**Tuning the band gap of Bi2Te3 (R-3m) by strain along [0001] under uniaxial stress**

For Bi2Te3 (R-3m), we look for the strain along [0001] under uniaxial stress that brings the band gap to 0.831 eV, allowing a tolerance of 0.010 eV. Each run is a calculation with r2SCAN+D3(BJ) in the unnamed code. It is worth stating the constraint explicitly: the only settings available for runs are 0, +0.8, +1.6 and +2.4 %.

At +0.8 %, the starting point, the result is 0.751 eV.

That is too low, and from one run we cannot tell which way to go. So we try +1.6 % as well, which gives 0.806 eV.

We are closer, though not yet there. Continuing to +2.4 %, we find 0.861 eV.

Between the neighbouring settings +1.6 % and +2.4 % the result passes the target of 0.831 eV, yet neither run falls within the tolerance. The best we have is +1.6 %, which gives 0.806 eV. If we interpolate linearly, the target corresponds to about +1.96 %.